We seek, among 12 crystals of space group I4mm that contain germanium, one whose maximum zone-centre phonon frequency without LO shift is 322.14 cm⁻¹ within 6.00 cm⁻¹, calculating the maximum zone-centre phonon frequency without LO shift of one candidate at a time with r2SCAN in the unnamed code.

For each candidate, the volume per atom is already available from earlier calculations:

```
candidate  volume per atom (Å³)
HfTi3Ge2                  16.95
Ti3TaGe2                  16.14
SrCuGe3                   19.95
LaIrGe3                   19.99
SrAuGe3                   21.68
SrAgGe3                   21.96
GePb3O4                   19.18
ZrTi3Ge2                  17.20
MoSiGe                    14.19
WSiGe                     14.22
Ti3NbGe2                  16.25
TiWGe                     15.45
```

Among crystals of space group I4mm that contain germanium, a larger volume per atom has mostly gone with a lower maximum zone-centre phonon frequency without LO shift in earlier results. The choice of candidate follows this trend. The first candidate is Ti3NbGe2. Its maximum zone-centre phonon frequency without LO shift: 362.24 cm⁻¹. Above the target, so the choice moves to a larger volume per atom. HfTi3Ge2 (16.95 Å³) gives 333.02 cm⁻¹. Linear estimate from the last two results: volume per atom about 17.21 Å³. Closest remaining candidate: ZrTi3Ge2, at 17.20 Å³. Result: 322.38 cm⁻¹. This crystal is the one sought, and the search ends.